Question: at which biaxial strain in the (0001) plane does the bulk modulus of ScGaN2 (R-3m) reach 205.1 GPa, within 2.0 GPa? Answered with PBEsol calculations in Quantum ESPRESSO. Runs are limited to -1, 0, +1 and +2 %.

The first run, at 0 %, gives 219.4 GPa.

This is too high, but one point gives no direction. Trying +2 %, which gives 191.0 GPa.

A straight line through the last two runs reaches the target at about +1.0 %. Nearest available setting: +1 %, giving 204.8 GPa.

This is within the tolerance, so the search ends.